# Search among crystals of three elements for a target maximum zone-centre phonon frequency without LO shift

From a set of 12 crystals of three elements, a crystal with a maximum zone-centre phonon frequency without LO shift of 559.60 cm⁻¹, allowing a deviation of 30.00 cm⁻¹, is to be found. Each candidate is calculated individually in Quantum ESPRESSO at the PBEsol level.

For each candidate, the mean nearest-neighbour distance obtained in earlier calculations is shown below.

```
candidate,mean nearest-neighbour distance (Å)
Ga2CuIr (Heusler),2.6007
InCuO2 (P6_3/mmc),1.9114
HfNiGe (half-Heusler),2.5129
CaHgBi (half-Heusler),3.0893
Na2PdF6 (Fm-3m),2.1061
NbSi2C3 (P3m1),1.9275
Al2BiAs (R3m),2.5368
BaCO3 (R-3c),1.5718
HfTi3O8 (C222),1.9369
SrZn2As2 (P-3m1),2.6363
In2CdO4 (spinel),2.1836
Mg5ZnO6 (P31m),1.9714
```

Candidates are selected using a trend found in earlier results for crystals of three elements: those with a larger mean nearest-neighbour distance mostly have a lower maximum zone-centre phonon frequency without LO shift.

A first calculation is made for Ga2CuIr, yielding 187.67 cm⁻¹.

The last result falls short of the target. A candidate with a smaller mean nearest-neighbour distance is therefore calculated: In2CdO4 (2.1836 Å), which yields 584.92 cm⁻¹.

The target is thereby met within the tolerance, and this crystal is taken as the one looked for.